Which biaxial strain in the (0001) plane gives CsMgCl3 (P6_3/mmc) the wanted band gap

This search looks for the biaxial strain in the (0001) plane at which the band gap of CsMgCl3 (P6_3/mmc) comes to 7.15 eV, within 0.01 eV, using PBE0@PBE in GPAW 26.7.0. All calculations use structures relaxed beforehand with PBE. The available runs cover -0.5, 0, +0.5 and +1 % and no other settings.

At 0 %, the first calculation yields 7.21 eV.

The value lies above the target. A single run gives no direction, so we try -0.5 % next and obtain 7.24 eV.

The last two runs, joined by a straight line, point to roughly +1.00 %. At +1 %, the nearest available setting, the result is 7.15 eV.

The result matches the target of 7.15 eV within the tolerance, and the search stops after three runs.